**Search among crystals that contain cobalt for a target density of states near the Fermi level**

Among 14 crystals that contain cobalt, one with a density of states near the Fermi level of 0.54 states/eV per atom, within 0.04 states/eV per atom, is sought. The density of states near the Fermi level is calculated for one candidate after another with PBE in SIESTA. Structures relaxed previously with PBEsol were used for these calculations.

Known values of the mean atomic mass are given for all candidates in the following table.

```json
[
  {"candidate": "MnFeCoPd (Pmmm)", "mean atomic mass (u)": 69},
  {"candidate": "FeCoPd (Imm2)", "mean atomic mass (u)": 74},
  {"candidate": "CoNiB2 (Amm2)", "mean atomic mass (u)": 35},
  {"candidate": "CoPt (WC type)", "mean atomic mass (u)": 127},
  {"candidate": "FeCoPdIr (Pmmm)", "mean atomic mass (u)": 103},
  {"candidate": "Co2B (I4/mcm)", "mean atomic mass (u)": 43},
  {"candidate": "Fe2CoPt (Pmmm)", "mean atomic mass (u)": 91},
  {"candidate": "Al4Co2NiIr (Pmmm)", "mean atomic mass (u)": 60},
  {"candidate": "CoNi2Si6 (P-3m1)", "mean atomic mass (u)": 38},
  {"candidate": "CoNiMoSi6 (P3m1)", "mean atomic mass (u)": 42},
  {"candidate": "CoGe (C2/m)", "mean atomic mass (u)": 66},
  {"candidate": "Fe2CoNi (I4/mmm)", "mean atomic mass (u)": 57},
  {"candidate": "CoIrRu (I4mm)", "mean atomic mass (u)": 117},
  {"candidate": "FeCoNi (I4mm)", "mean atomic mass (u)": 58}
]
```

Earlier results for crystals that contain cobalt indicate that a higher mean atomic mass mostly comes with a higher density of states near the Fermi level, and the candidates are chosen with this in mind. A density of states near the Fermi level of 1.08 states/eV per atom is obtained for the first candidate, FeCoPdIr. Too high a value is obtained, so the search moves to a lower mean atomic mass. For Al4Co2NiIr, with 60 u, the result is 0.46 states/eV per atom. A mean atomic mass of about 66 u is estimated for the target by a straight line through the last two points. CoGe, with 66 u, comes nearest and yields 0.56 states/eV per atom. The target is met by this crystal, so no further candidates are examined.